Which of the 13 sheets that contain selenium reaches a minimum direct gap of 1.253 eV, within 0.050 eV? To answer this, LDA calculations in GPAW are run for one candidate at a time.

From earlier calculations, the mean nearest-neighbour distances of the candidates are as follows.

```
candidate,form,mean nearest-neighbour distance (Å)
InSe,2 layers,2.614
Zr2HfSe6,single layer,2.637
In2SeS,"parallel, S over Se",2.552
Sb2TeSe2,"turned 180°, Se over Se",2.873
SbAsTe2Se,single layer,2.812
BiAsTeSe2,"parallel, Te over Bi",2.800
Hf3Se5S,single layer,2.588
Zr2PtSe6,single layer,2.555
CdSnSe2,single layer,2.598
Al2SeS,4 layers,2.364
ZrHfSeS3,single layer,2.532
Bi2Te2Se,"parallel, Te over Bi",3.014
Pt4Te3SeS4,single layer,2.465
```

Among sheets that contain selenium, a larger mean nearest-neighbour distance has mostly gone with a smaller minimum direct gap in earlier results. The choice of candidates follows this trend.

First in line is Hf3Se5S, whose minimum direct gap is 0.552 eV. Too low. Next comes Al2SeS, whose mean nearest-neighbour distance is smaller, at 2.364 Å, and its result is 2.344 eV. From a linear estimate through the last two results, the target lies near a mean nearest-neighbour distance of 2.500 Å. The closest remaining candidate is ZrHfSeS3, at 2.532 Å, which gives 0.650 eV. Linear estimation from the last two results suggests a mean nearest-neighbour distance of about 2.472 Å. With 2.465 Å, Pt4Te3SeS4 is the nearest candidate left. It yields 1.016 eV. After four runs, the screen ends without a match. Going by the results so far and the rule that guided the search, the wanted crystal should have a mean nearest-neighbour distance between 2.364 Å and 2.465 Å, yet none of the untried candidates falls in that range. The closest result was that of Pt4Te3SeS4, with 1.016 eV.